### Finding a crystal with a set electron affinity among films that contain sodium

Which of 13 films that contain sodium had an electron affinity of 1.921 eV, within 0.100 eV? We calculated one candidate after another with HSE06@PBE in GPAW 26.7.0. The geometries used here came from an earlier relaxation with PBEsol.

Each candidate's band gap, taken from earlier calculations, is given in the table.

| candidate | crystal structure | film | band gap (eV) |
|---|---|---|---|
| NaClO3(001) | P2_1/m | 12.4 Å | 6.76 |
| NaGaTe2(101) | I4/mcm | 7.8 Å | 1.74 |
| Na3Li2I5(110) | – | 11 Å, Li at the surface | 4.13 |
| NaBiSeS(11-20) | R3m | 6.1 Å | 1.27 |
| NaBr(001) | rock salt | 5.9 Å | 5.49 |
| Na3Ag2I5(110) | – | 11 Å, Ag at the surface | 2.82 |
| NaCl(110) | rock salt | 7.9 Å | 5.65 |
| NaAgBrCl(11-20) | R3m | 6.1 Å | 3.87 |
| Na2CdCl4(010) | Pbam | 5.9 Å | 5.34 |
| NaLaO2(001) | I4_1/amd | 8.5 Å | 3.30 |
| NaLi2H3(10-10) | P-3m1 | 10.5 Å | 3.04 |
| Na2CdSnS4(001) | I-42m | 16.4 Å | 1.51 |
| Na2HCl(11-20) | R-3m | 5.6 Å | 4.01 |

We relied on a trend seen earlier for films that contain sodium, where those with a larger band gap mostly had a smaller electron affinity.

1. The first candidate was Na2CdSnS4(001), with an electron affinity of 5.373 eV.
2. To bring the value down, we picked NaCl(110), with a larger band gap of 5.65 eV, and obtained 1.696 eV.
3. A straight line through the last two results put the target at a band gap of about 5.40 eV. Of those left, Na2CdCl4(010) came nearest, at 5.34 eV, and gave 2.623 eV.
4. The value exceeded the target, so we moved to a larger band gap and took NaBr(001) (5.49 eV), which gave 1.871 eV.

With this result the crystal was identified, and the search was complete.